### Adjusting the volume per atom of Sc2AlGa3PN5 (P3) by varying the biaxial strain in the (11-20) plane

We wish to determine the biaxial strain in the (11-20) plane that brings the volume per atom of Sc2AlGa3PN5 (P3) to 13.5 Å³, to within 0.1 Å³. The calculations are made in MACE 0.3.16 with MACE-MPA-0+D3(BJ). The calculations can be carried out only at the following settings: 0, +1.5, +3 and +4.5 %.

At 0 %, the calculated value is 13.1 Å³. Our result is too low, and we use what is known to decide the next step. As stretching a crystal usually gives it more volume, the appropriate setting is +3 %. With it we obtain 13.6 Å³. This lies within the tolerance, and we stop the search at this point. If we interpolate between the results, we find that exactly 13.5 Å³ would be obtained at approximately +2.40 %.